Which of 10 crystals that contain europium has a shear modulus of 8.0 GPa, within 1.0 GPa? To answer this, the shear modulus is calculated for one candidate at a time with SevenNet-l3i5 in SevenNet. Values of the formation energy for all candidates, obtained in earlier calculations, are collected in the table below.

```
candidate	structure	formation energy (eV/atom)
EuPd2AsP	P4mm	-0.86
Eu2Sc2As2C	P-6m2	-0.66
SrEuTi2O6	Fm-3m	-3.14
EuAl9NiPd	P-6m2	-0.42
Eu3Te2S	P-3m1	-1.81
NaEuTl2	P4/mmm	-0.27
EuAl9PdRh	P-6m2	-0.50
EuGaO3	C2/m	-2.27
NaEuCd2	P4/mmm	-0.19
NaEuZn2	P4/mmm	-0.06
```

Earlier results for crystals that contain europium show that those with a higher formation energy mostly have a lower shear modulus. This trend, which holds for crystals that contain europium, guides the choice of candidates. First, Eu3Te2S is calculated, giving a shear modulus of 21.1 GPa. This is too high, so the next candidate has a higher formation energy: EuPd2AsP, with −0.86 eV/atom. It gives 32.0 GPa. The value for EuPd2AsP departs from the target, contrary to expectation from its formation energy. Other factors play a part, and the search proceeds. Since the result exceeds the target, NaEuCd2 is chosen next for its higher formation energy of −0.19 eV/atom. Its value is 8.2 GPa. This is the crystal sought, as its value is close enough to 8.0 GPa.